# Screening crystals that contain aluminium by effective electron mass

The task is to find which of 9 crystals that contain aluminium has an effective electron mass of 0.299 mₑ, within 0.010 mₑ. We calculate the effective electron mass for one candidate at a time with r2SCAN+rVV10 in VASP. We did not relax the structures with the same method. They had already been relaxed with r2SCAN+D3(BJ).

Here are the band gaps of the candidates, all from earlier calculations.

| candidate | structure | band gap (eV) |
|---|---|---|
| Al2GaTe3 | C2/m | 1.630 |
| Al4B4PN7 | Pmm2 | 1.815 |
| Al3PN2 | Amm2 | 1.037 |
| AlB3PN3 | P3m1 | 0.893 |
| AlB7P8 | Fmm2 | 0.771 |
| Al2Ge4O11 | P-1 | 2.937 |
| AlB4As2N3 | Cm | 0.895 |
| Al3Ga5Se8 | P3m1 | 1.328 |
| AlB7As8 | Fmm2 | 0.655 |

Within crystals that contain aluminium, earlier results link the two properties. Crystals with a larger band gap mostly have a larger effective electron mass, and we pick the next candidate with this in mind.

We start with Al3Ga5Se8, which gives 0.561 mₑ. That is too high, so we move to a crystal with a smaller band gap: AlB7As8, at 0.655 eV. It gives 0.298 mₑ. With this result, the crystal we were after has been found.